The mean nearest-neighbour distance of Al2Ga3InN6 (R3) is to be brought to 1.9452 Å, within 0.0030 Å. The required biaxial strain in the (0001) plane is found by runs with PBEsol, done in VASP. No settings other than -3, -1.5, 0, +1.5 and +3 % can be used for the runs.

The search is started at -1.5 %. The result is 1.9156 Å. The present value is too low. The side to search is set by a known relation: stretching a crystal usually moves its atoms apart. Accordingly 0 % is used. It yields 1.9295 Å. From a linear estimate, the target is expected near +1.7 %. So +1.5 % is used, as the closest setting. The result is 1.9438 Å. With this, the tolerance is met after three runs. No further runs are made.